## Finding the strain along [100] under uniaxial stress that gives Si3Ge5 (Cm) a target volume per atom

At what strain along [100] under uniaxial stress does Si3Ge5 (Cm) reach a volume per atom of 21.96 Å³, within 0.03 Å³? I worked it out with PET-MAD-S 1.6 calculations in UPET. I can only run the calculations at 0, +1.5, +3 and +4.5 %, so the answer has to come from one of those settings.

I started at 0 % and got 21.76 Å³.

The current value is too low. I went to +1.5 % because stretching a crystal usually gives it more volume, and that run returned 21.95 Å³.

This one is on target: +1.5 % gives 21.95 Å³. In total I needed two runs.